Which pressure brings the mean nearest-neighbour distance of Ga4In4Se7S (P3m1) to 2.4956 Å, within 0.0030 Å? The answer is sought with LDA in VASP. Calculations are available only at the following settings: 0, 2, 4 and 8 GPa.

We start at 0 GPa and obtain 2.5120 Å.

So far the result is too high. It is known that pressure usually brings the atoms closer together. The search therefore continues with 2 GPa and obtains 2.4935 Å. With this value inside the tolerance, no further runs are needed.